We want the pressure at which Si5Sn (Imm2) has a mean nearest-neighbour distance of 2.4005 Å. A deviation of up to 0.0007 Å is acceptable. The calculations use MACE-MPA-0 in MACE. Runs are possible only at the settings 0, 0.5, 1 and 1.5 GPa.

We begin at 0 GPa. The result is 2.4143 Å.

The value so far is too high. We know that pressure usually brings the atoms closer together. This tells us which side to search. The next setting is 1 GPa, and it gives 2.4048 Å.

From the last two points, a straight line predicts the target at roughly 1.45 GPa. We choose 1.5 GPa, which is closest. The result is 2.4002 Å.

The value matches the target within the tolerance. The search is complete after three runs.